### Tuning the strain normal to the plane of NaBiS2 (I4_1/amd) by biaxial strain in the (001) plane

At which biaxial strain in the (001) plane does NaBiS2 (I4_1/amd) have a strain normal to the plane of -0.630 %? Tolerance 0.070 %. Runs use PET-MAD-S 1.6 in UPET. The available settings are -2, -1, +1 and +2 %. Nothing in between can be run.

First calculation at +2 % gives -0.769 %. -1 % is next, because a crystal that is stretched in a plane usually gets thinner across it and the value so far is too low. It gives 0.438 %. Between -1 % and +2 %, then. Ran +1 %. Result: -0.400 %. There is no setting that works. +1 % gives a result on one side of -0.630 %, +2 % on the other. Both are outside the tolerance. We keep +2 %, with -0.769 %, as the closest. Between the two, a straight line reaches the target at about +1.6 %.